We have 8 crystals of space group P3m1 and want one whose minimum direct gap is 1.878 eV, give or take 0.070 eV. The minimum direct gap is calculated with Quantum ESPRESSO 7.5 at the PBEsol level, one crystal at a time. The table below lists the formation energy of each candidate, taken from earlier calculations.

| candidate | formation energy (eV/atom) |
|---|---|
| Zn6CdHgS8 | −0.6942 |
| AlInB2N4 | −0.4826 |
| Mg6TeS5 | −1.2896 |
| BaGaGeH | −0.5587 |
| Al2InB3N6 | −0.6811 |
| ScInB4N6 | −0.5171 |
| Al7GaN8 | −1.3841 |
| ScAgS2 | −1.2580 |

We can use earlier results for crystals of space group P3m1 here: those with a higher formation energy mostly have a smaller minimum direct gap, so this guides the choice. Our first calculation is for Zn6CdHgS8, and it gives 0.792 eV. That is too low, so we pick a crystal with a lower formation energy: ScAgS2, whose formation energy is −1.2580 eV/atom. It gives 1.888 eV. That is close enough to the target of 1.878 eV, so the search ends with this crystal.